# Finding the share of Te replaced by Se that gives Cd3HgTe3S (R3m) the wanted mean nearest-neighbour distance

At which share of Te replaced by Se does the mean nearest-neighbour distance of Cd3HgTe3S (R3m) reach 2.6279 Å, within 0.0040 Å? I answer this question with PBEsol calculations in the unnamed code. I can only run the calculation at the following settings: 0, 33.3, 66.7 and 100 %.

A run at 66.7 % comes first, and it yields 2.6024 Å. The value is too low. With only one run I cannot tell in which direction to move, so I try 0 % next and obtain 2.6553 Å. The linear estimate from the last two runs puts the target at about 35 %. The nearest setting I can use is 33.3 %, and there I get 2.6284 Å. That is close enough to the target of 2.6279 Å, and I stop after three runs.

The following table gives all of these runs in the order in which I made them.

```
share replaced (%)  mean nearest-neighbour distance (Å)
66.7                                             2.6024
0                                                2.6553
33.3                                             2.6284
```